The task is to find a biaxial strain in the (0001) plane for Ga3InTeSe3 (P3m1). At that biaxial strain in the (0001) plane, the band gap should be 0.529 eV, within 0.020 eV. Calculations with PBE+D3 in GPAW answer this. These calculations used fixed structures. They had been relaxed earlier with PBE+D3(BJ). The settings at which a calculation may be performed are restricted to -1.5, -0.75, 0 and +0.75 %.

Start at 0 %. The result is 0.381 eV. Too low so far. One point cannot show the trend. The next run is at +0.75 %, and it gives 0.252 eV.

Draw a straight line through the last two results. It meets the target near −0.86 %. The closest setting is −0.75 %, which gives 0.521 eV. The value is close enough to the target. No further runs are needed.

The next table gathers the runs. Each row is one run, in the order it was made.

```
strain (%),band gap (eV)
0,0.381
0.75,0.252
-0.75,0.521
```